The task is to find the pressure at which Ba2TiSnO6 (Fm-3m) has a volume per atom of 13.730 Å³. A deviation of 0.030 Å³ is allowed. Each run is a calculation with PET-OMat-S, done in UPET 0.3.1. Calculations are available only at 0, 2, 4, 6 and 8 GPa.

Start with 8 GPa. The calculation returns 13.233 Å³. We have a value that is too low. It is known that pressure lowers the volume per atom. This points to 4 GPa as the next setting. That run gives 13.542 Å³.

By a linear estimate, the target is reached at about 1.6 GPa. We take 2 GPa, the nearest setting. The run gives 13.714 Å³. That is within the tolerance, and no further run is needed.